Tuning the gap between filled and empty levels of AlBiO3 (R3c) by share of Bi replaced by Sb

The question for this entry: at which share of Bi replaced by Sb does the gap between filled and empty levels of AlBiO3 (R3c) reach 4.216 eV, within 0.020 eV? We answer it with HSE06 calculations in the unnamed code. Runs are possible only at 0, 7.14, 12.5 and 25 %.

Starting point: 12.5 %, which gives 3.925 eV. That is too low, and a single run does not tell us which way to go, so we make a second run at 25 %. It gives 3.911 eV. Since the last step took us further off, the next setting is 7.14 %, on the opposite side. It yields 4.096 eV.

The value moved toward the target but did not reach it, so we push on to 0 %. The result is 4.229 eV. That is within the tolerance, so the search ends here. If we interpolate between the runs, the setting for exactly 4.216 eV comes out near 0.70 %.